# Which biaxial strain in the (11-20) plane gives CrW4 (R-3m) the wanted density

The density of CrW4 (R-3m) was to be brought to 18.1 g/cm³, within 0.1 g/cm³, by choosing the biaxial strain in the (11-20) plane. Each run used r2SCAN in VASP 6.6.1. Runs were possible only at -3, -2, -1 and 0 %.

The search started at 0 %, which gave 17.5 g/cm³.

The value so far was too low. Since stretching a crystal usually lowers its density, the next run used −2 %, which gave 17.9 g/cm³.

A straight line through the last two runs reached the target at about −3.0 %. The nearest available setting, −3 %, gave 18.1 g/cm³.

As this lay within the tolerance, the search stopped here, having used three runs.